We ask at which pressure the lattice parameter c of SiGeN2O (Cc) reaches 4.959 Å, within 0.004 Å, and answer with PBE calculations in GPAW 26.7.0. Runs are available at 0, 2, 4 and 6 GPa and at no other setting, so the answer must be one of these.

At 4 GPa, our first run yields 4.985 Å.

So far the result is too high. We know that pressure usually shortens the lattice parameters. This points us to 6 GPa, and the run there gives 4.957 Å.

The result matches 4.959 Å within the tolerance, which ends the search.